This entry searches 12 crystals that contain boron for a formation energy of -2.7491 eV/atom within 0.1000 eV/atom, calculating one candidate at a time by r2SCAN in the unnamed plane-wave code. The mean atomic mass of each candidate is already known and is listed below.

| candidate | structure | mean atomic mass (u) |
|---|---|---|
| MoB | I4_1/amd | 53 |
| ScGaB2O6 | R-3 | 23 |
| ScInB2O6 | R-3 | 28 |
| Pt4B | R-3m | 158 |
| ReMoB2 | P2/c | 76 |
| ReMoB2 | I-4m2 | 76 |
| RuB2 | Pmmn | 41 |
| In6BSb7 | R3 | 111 |
| LuScB2O6 | R-3 | 34 |
| ScVB2O6 | R-3 | 21 |
| ReB | I4_1/amd | 99 |
| B4AsP3 | R3m | 26 |

I choose candidates with the help of earlier results for crystals that contain boron: in these, the mean atomic mass and the formation energy mostly rise together, so a higher mean atomic mass points to a higher formation energy. The first candidate is ScVB2O6, and its formation energy comes out as -2.9525 eV/atom. Too low. I therefore pick ScInB2O6, whose mean atomic mass is higher at 28 u, and obtain -2.7862 eV/atom. With this result the crystal matches the target, and I stop.